## Finding a crystal with a given maximum zone-centre phonon frequency without LO shift among crystals of three elements

Here we search for a maximum zone-centre phonon frequency without LO shift of 522 cm⁻¹, within 20 cm⁻¹, among 14 crystals of three elements. Candidates are calculated one at a time with MACE-MPA-0 in MACE 0.3.16.

The following table gives the known mean atomic mass for each candidate.

```
candidate  structure  mean atomic mass (u)
Pb2SeS        P2_1/m                 131.4
BaHf3O6       P4/mmm                  76.9
Pb5Se4S       I4/mmm                 138.4
TaIrO4        Pmn2_1                  72.9
NbCrTe4         Cmmm                 109.2
Ta2VMn          P2/m                 116.9
Fe3Ni3Sn2      P-6m2                  72.6
Hf4TeS7          R3m                  88.8
MgZnO2        Pmn2_1                  30.4
Ta3As2P         Imm2                 120.6
V2MnSi       Heusler                  46.2
AlCu2Ru        F-43m                  63.8
CoNiPd          P3m1                  74.7
Ti4CN3          C2/m                  30.7
```

Among crystals of three elements, earlier results show the maximum zone-centre phonon frequency without LO shift mostly falling as the mean atomic mass rises: a higher mean atomic mass usually means a lower maximum zone-centre phonon frequency without LO shift. This guides the search. For Ta2VMn, our first candidate, the calculation gives 227 cm⁻¹. We need a higher result, which points to a lower mean atomic mass. AlCu2Ru, with 63.8 u, gives 300 cm⁻¹. That is too low, so the next candidate should have a lower mean atomic mass: MgZnO2, with 30.4 u. It gives 519 cm⁻¹. That is close enough to the target of 522 cm⁻¹, so the search ends with this crystal after three runs.